**Matching a target band gap within a set of crystals of space group P6_3/mmc that contain oxygen**

The task is to pick, from 15 crystals of space group P6_3/mmc that contain oxygen, a crystal whose band gap is 2.675 eV, within 0.100 eV. The band gap is computed with r2SCAN in VASP, one candidate after another. The atomic positions and cell shapes were taken from a prior PBE relaxation. For each candidate, the known mean atomic mass is given in the following table.

```
candidate	mean atomic mass (u)
YScO3	36
CuScO2	35
LiBiO2	62
Sc2Zn2O5	33
InNiO3	44
TlCuO2	75
LiO	11
GaAgO2	52
TlAuO2	108
InAgO2	64
AlCuO2	31
InCuO2	53
LaAuO2	92
NaBiO2	66
Zn2Ga2O5	39
```

Among crystals of space group P6_3/mmc that contain oxygen, the earlier results show a trend: a higher mean atomic mass mostly comes with a smaller band gap. This tells us where to look. The first candidate is AlCuO2, with a band gap of 2.124 eV. Since the result is too low, I moved to a crystal with a lower mean atomic mass, namely LiO (11 u), which gives 2.663 eV. So this is the one, and the search ends after two runs.